Target: an elastic constant C11 of 517 GPa within 10 GPa. Candidates: 14 crystals that contain tantalum. Calculations: PET-OMat-S, UPET 0.3.1, one at a time.

Formation energy of the candidates, from earlier calculations:

```
candidate,structure,formation energy (eV/atom)
TaV2C3,P-62c,-0.209
Ti2Ta,cubic Laves,0.192
TaNb4C2N3,P-6m2,-0.795
HfTaWC3,I4mm,-0.473
TaMnAlRh,F-43m,-0.571
Ti2TaWN2,P4mm,-0.560
TaWMoP3,R3,-0.647
TaAl3Ni2,P4/mmm,-0.530
TaNb3,P4/mmm,0.001
Ti2TaNbCo8,P3m1,-0.253
TaGaSi,P3_212,-0.264
Ta2Nb2CrWN6,P-6,-0.769
TiTaCo6,P4/mmm,-0.255
TiTa3Si4,Pm-3m,-0.166
```

Earlier results for crystals that contain tantalum show that those with a higher formation energy mostly have a lower elastic constant C11. This guides the choice among the candidates.

1. The first candidate is TaGaSi. Its elastic constant C11: 261 GPa.
2. Too low, so a crystal with a lower formation energy is next: TaNb4C2N3, with formation energy −0.795 eV/atom. It gives 514 GPa.

This crystal is the one sought, and the search ends.